The target is a mean nearest-neighbour distance of 2.0593 Å for CaMgF4 (Cmmm), within 0.0010 Å. The setting to vary is the strain along [100] under uniaxial stress. Each run uses PBEsol in Quantum ESPRESSO 7.5. We can run the calculation at 0, +1.2, +2.4 and +3.6 % only.

Start at 0 %. The result is 2.0419 Å. The value so far is too low. We know that stretching a crystal usually moves its atoms apart. So the next setting is +2.4 %. It gives 2.0595 Å. Result: +2.4 % gives 2.0595 Å. This is close enough to 2.0593 Å. In total, two runs were made. Between the runs, the value would be exactly 2.0593 Å at about +2.37 %.